## A search among crystals that contain tantalum for a given maximum zone-centre phonon frequency without LO shift

The search covers 11 crystals that contain tantalum, with a maximum zone-centre phonon frequency without LO shift of 948.49 cm⁻¹, within 20.00 cm⁻¹, as the aim. One candidate at a time is calculated with PBE in the unnamed plane-wave code. The table below lists the volume per atom of every candidate, taken from earlier calculations.

\begin{tabular}{lr}
\hline
candidate & volume per atom (Å³) \\
\hline
TaAl2Ni (I4/mmm) & 14.800 \\
TaAlB4 (Pmmm) & 8.851 \\
TaBC2 (R3m) & 10.515 \\
TiTaSi2Ge2 (F222) & 15.336 \\
Ta3Mo2C5 (Immm) & 10.904 \\
TaCuO3 (Cmcm) & 16.658 \\
Ta7NbC8 (C2/m) & 11.216 \\
Sr2HfTaO6 (P4/mmm) & 13.838 \\
TaNbAsP (Imm2) & 16.777 \\
TaMo (Cmmm) & 16.892 \\
Ta3SiGe4 (P-43m) & 24.644 \\
\hline
\end{tabular}

Earlier results for crystals that contain tantalum show that those with a larger volume per atom mostly have a lower maximum zone-centre phonon frequency without LO shift. The choice of candidate follows this rule.

1. The calculation for Ta3SiGe4, taken first, yields 288.68 cm⁻¹.
2. Since the result is too low, Sr2HfTaO6 is taken next, with its smaller volume per atom of 13.838 Å³. It gives 757.10 cm⁻¹.
3. A straight line through the last two results puts the target at a volume per atom of about 9.423 Å³. Of the crystals left, TaAlB4 comes nearest, at 8.851 Å³, and gives 954.57 cm⁻¹.

With this value inside the tolerance, the search is complete after three runs.